The question is at which pressure the elastic constant C12 of InCuO2 (R-3m) reaches 83.8 GPa, within 1.0 GPa. Calculations with PBEsol in Quantum ESPRESSO 7.5 answer it. Calculations are available only at 0, 1.5, 3 and 6 GPa, so the answer must be chosen from these settings.

A first calculation at 0 GPa yields 78.7 GPa. The value from the first run, made at a limiting setting, falls below the target. The search therefore continues on the only side left, where 1.5 GPa gives 83.3 GPa. The result is within the tolerance, which ends the search after two runs.